## Searching crystals of space group F-43m for a target formation energy

To find which of 9 crystals of space group F-43m reaches a formation energy of -0.432 eV/atom within 0.100 eV/atom, the candidates are calculated in turn with PBE in GPAW 26.7.0.

For each candidate, the mean nearest-neighbour distance is already known from previous calculations and is listed below.

```
candidate,mean nearest-neighbour distance (Å)
V4AlTe8,2.639
KNaTaNbO6,2.163
MnGaPtRu,2.645
MnGaPtOs,2.651
InNiCuPd,2.674
TiAlWMo,2.734
HfMnFe4O8,2.014
TaRuGePbO6,2.160
SrCaHfGeO6,2.103
```

Previous results for crystals of space group F-43m point to a common trend, in which candidates with a larger mean nearest-neighbour distance mostly have a higher formation energy. This trend is used to pick the next candidate.

The first calculation is for SrCaHfGeO6. Its formation energy comes out as -2.739 eV/atom.

The result is below the target. The search therefore moves to a crystal with a larger mean nearest-neighbour distance, TiAlWMo (2.734 Å), which gives -0.118 eV/atom.

From the last two points, a straight line predicts a mean nearest-neighbour distance of roughly 2.658 Å. The nearest remaining crystal is MnGaPtOs, with 2.651 Å. It yields -0.141 eV/atom.

The result is above the target. The search therefore moves to a crystal with a smaller mean nearest-neighbour distance, V4AlTe8 (2.639 Å), which gives -0.372 eV/atom.

This crystal is the one that was looked for, so the search ends here.